Goal for ZrTe2 (CdI2 type): find the biaxial strain in the (0001) plane at which its mean nearest-neighbour distance reaches 2.8697 Å, within 0.0006 Å. We calculate this with LDA in Quantum ESPRESSO. The available settings are limited to -0.75, 0, +0.75 and +1.5 %, and the answer must be sought among these.

Starting point +0.75 %, result 2.8650 Å. The value so far is too low. Since stretching a crystal usually moves its atoms apart, the next run uses +1.5 %, which gives 2.8695 Å. That matches 2.8697 Å within the tolerance. Search finished.